For TiVO4 (P-42_1m), which strain along [110] under uniaxial stress gives a transverse strain of -0.29 %, within 0.05 %? I find out by running SevenNet-l3i5 calculations in SevenNet. For this exercise, runs are possible at -3, -1.5, +1.5 and +3 % only.

At +3 %, the first result is -0.48 %. The current result is too low. I use the fact that a crystal that is stretched in one direction usually shrinks across it to choose the side, and run -1.5 %. The result is 0.30 %.

By a straight line through the two most recent points, the target lies at about +1.9 %. At +1.5 %, the closest setting I can use, I get -0.28 %. This is within the tolerance of the target, so I stop here after three runs.

For reference, I collect every run from the steps above in the following table, in the order in which they were made.

```
strain (%),transverse strain (%)
3,-0.48
-1.5,0.30
1.5,-0.28
```